# Setting the Fermi velocity of ZrWC2 (P-6m2) by varying the biaxial strain in the (0001) plane

At which biaxial strain in the (0001) plane does the Fermi velocity of ZrWC2 (P-6m2) reach 3.183 ×10⁵ m/s, within 0.010 ×10⁵ m/s? Runs with rev-vdW-DF2 in CP2K answer this. Runs are restricted to -1.2, 0, +1.2 and +2.4 %, and the search is confined to these settings.

A first run at 0 % yields 3.075 ×10⁵ m/s. That lies below the target. To find the direction, a second run is made at +1.2 %, and it gives 2.990 ×10⁵ m/s. The last two runs, joined by a straight line, point to about -1.5 %. At -1.2 %, the nearest available setting, the result is 3.184 ×10⁵ m/s. Since the result is within the tolerance, the search ends.

The table below lists every run described above, in the order in which they were made.

| strain (%) | mean Fermi velocity (×10⁵ m/s) |
|---|---|
| 0 | 3.075 |
| 1.2 | 2.990 |
| -1.2 | 3.184 |